# Sb2Te2Se (single layer): biaxial strain in its plane required for a target film height

The task is to find the biaxial strain in its plane that brings the film height of Sb2Te2Se (single layer) to 7.206 Å, within 0.007 Å, with PBE calculations in GPAW. No settings other than 0, +0.5, +1 and +2 % were accessible to the calculations.

A first calculation at 0 % gives 7.279 Å.

The first run, at the extreme end of the available settings, gives a value above the target, so only the settings on one side remain. The next is +0.5 %, which gives 7.244 Å.

Drawn through the last two runs, a straight line meets the target at about +1.04 %. The next run is at +1 %, the nearest setting, and gives 7.209 Å.

This lies within the tolerance, and the search ends after three runs.